## NbRuO4 (Cmmm): setting the density by strain along [010] under uniaxial stress

This section looks for the strain along [010] under uniaxial stress that brings the density of NbRuO4 (Cmmm) to 6.036 g/cm³ within 0.009 g/cm³. Each run is a MACE-MPA-0 calculation in MACE. The available settings are -2.4, -1.2, 0, +1.2 and +2.4 %. Nothing in between can be computed.

At 0 %, our first calculation gives 6.120 g/cm³. The result so far is too high. Since stretching a crystal usually lowers its density, the next run uses +1.2 %, which gives 6.075 g/cm³.

Drawing a straight line through the last two results, the target lies near +2.2 %. The nearest available setting, +2.4 %, gives 6.030 g/cm³. The result lies within the tolerance, which completes the search.